The task is to find the biaxial strain in the (001) plane that puts the density of Li2Zn5Pt5 (Cmm2) at 11.140 g/cm³, with a tolerance of 0.010 g/cm³. We calculate with PET-MAD-S 1.6, using UPET 0.3.1. The available settings are -1.5, -1, -0.5 and 0 %. There are no runs at any other setting.

The first calculation, at 0 %, yields 10.928 g/cm³. We know that stretching a crystal usually lowers its density. With the current value too low, that points to -1 %, and the run there gives 11.072 g/cm³. On a straight line through the last two results, the target sits at about -1.47 %. At -1.5 %, the nearest setting, we get 11.143 g/cm³. This lies within the tolerance of the target, and the search is done.

For reference, the runs just described, in the order they were carried out:

| strain (%) | density (g/cm³) |
|---|---|
| 0 | 10.928 |
| -1 | 11.072 |
| -1.5 | 11.143 |